This entry searches 10 crystals that contain manganese for one whose maximum instantaneous d-shell moment is 3.0 μB to within 0.1 μB. Candidates are calculated one after another with PBEsol+DMFT, using w2dynamics. All structures were first relaxed with PBEsol, and the properties were then calculated on those geometries. The DMFT results are for the paramagnetic state at 600 K.

Values of the maximum lasting d-shell moment from earlier calculations are available for all candidates and are shown below.

| candidate | max. lasting moment of a d shell (μB) |
|---|---|
| MnAlGe (P4/nmm) | 1.803 |
| Ti3MnS6 (R-3) | 3.342 |
| MnS (wurtzite) | 4.457 |
| MnAlNiAu (Pmmm) | 3.269 |
| Mn3Sn (P6_3/mmc) | 2.043 |
| Mn3Pt (Cu3Au type) | 1.418 |
| Mn3Fe6SiGe2 (Immm) | 2.770 |
| MnFe2Si (Heusler) | 2.666 |
| TiMnCo4Sn2 (P4/nmm) | 3.552 |
| Mn8N (Fm-3m) | 1.208 |

For crystals that contain manganese, earlier calculations indicate that where the maximum lasting d-shell moment is larger, the maximum instantaneous d-shell moment is mostly larger as well. This trend steers the search. Starting with Ti3MnS6, the calculation gives 3.6 μB. That is too high, so a crystal with a smaller maximum lasting d-shell moment is chosen next: MnFe2Si, whose maximum lasting d-shell moment is 2.666 μB. It gives 3.0 μB. The result lies within the allowed deviation from the target, and this crystal ends the search.